### The band gap across crystals that contain indium and the search for a desired value

The question is which of 11 crystals that contain indium has a band gap of 4.10 eV, to within 0.10 eV. The band gap is calculated for one candidate at a time with VASP at the PBE0 level. The geometries used here are those obtained from an earlier relaxation with PBE. Each candidate's mean atomic mass is known from the outset and appears in the table that follows.

```
candidate     structure  mean atomic mass (u)
ScInN2             P3m1                  46.9
Al2Ga7InAs10         Pm                  70.3
Al5InN6             R32                  27.8
AlIn2BN4             Cm                  40.4
Sc3GaIn2N6           R3                  43.2
Sc2GaInN4          P3m1                  41.3
LiInTl2Cl6        P-3m1                  74.3
In6Sb3As2P         P31m                 102.9
ScInSe3        P6_3/mmc                  79.3
GaInP2               Cm                  61.6
AlIn4As5            I-4                  86.1
```

In earlier results for crystals that contain indium, the mean atomic masses and band gaps have mostly moved in opposite directions, a higher mean atomic mass usually meaning a smaller band gap. The selection follows this pattern. First in line is Sc2GaInN4, with a calculated band gap of 3.02 eV. Being too low, the result points towards a lower mean atomic mass. The choice falls on Al5InN6 (27.8 u), which gives 4.06 eV. The result agrees with the target of 4.10 eV to within the tolerance, so this crystal is the one required.